The question is which biaxial strain in the (010) plane brings the density of BiPF10 (P-1) to 3.88 g/cm³, within 0.01 g/cm³. It is answered by PBE+D3(BJ) calculations carried out with Quantum ESPRESSO 7.5. Runs are available at 0, +1, +2 and +3 % and at no intermediate or further settings.

At +3 %, the first calculation gives 3.78 g/cm³. Because stretching a crystal usually lowers its density, a value that is too low indicates which side to search. The next setting was +1 %, and the result was 3.88 g/cm³. Since this is close enough to 3.88 g/cm³, the search is complete.